## Matching a target ionisation energy within a set of films with (10-10) faces

12 films with (10-10) faces are candidates. Goal: ionisation energy 5.54 eV within 0.10 eV. The ionisation energy of each is computed in turn with PBE in SIESTA 5.4.2. Band gap from earlier calculations, by candidate:

| candidate | crystal structure | film | band gap (eV) |
|---|---|---|---|
| CaLiAs(10-10) | P-62m | 18.6 Å | 1.1 |
| TiSiC2(10-10) | P6_3mc | 13.8 Å | 0.3 |
| PbSnS2(10-10) | R-3m | 4.8 Å | 0.8 |
| HgTe(10-10) | P3_121 | 6.8 Å | 0.9 |
| AlAuO2(10-10) | P6_3/mmc | 12.7 Å | 0.3 |
| AlInSe3(10-10) | R32 | 7.8 Å | 1.0 |
| BeO(10-10) | wurtzite | 11.7 Å | 6.1 |
| Na2MgSn(10-10) | P6_3/mmc | 4.3 Å | 0.3 |
| MgZnO2(10-10) | R-3m | 4.4 Å | 1.1 |
| AlN(10-10) | wurtzite | 10.8 Å | 2.7 |
| HfC(10-10) | P6_3mc | 9.8 Å | 0.2 |
| CdPbSeS(10-10) | P6_3mc | 3.6 Å | 1.4 |

Guide for the choice: in earlier results on films with (10-10) faces, those with a larger band gap mostly had a higher ionisation energy.

Starting with HgTe(10-10), the calculation gives 4.71 eV. The value is too low. CaLiAs(10-10), with a larger band gap of 1.1 eV, comes next and gives 2.41 eV. Against the rule of thumb, CaLiAs(10-10) lies further from the target. So band gap does not decide alone. The search goes on. Since the value lies below the target, BeO(10-10) is chosen for its larger band gap of 6.1 eV. It yields 7.47 eV. Too high. Next is AlN(10-10), with the smaller band gap of 2.7 eV, giving 5.60 eV. This crystal satisfies the search for 5.54 eV. Total: four runs.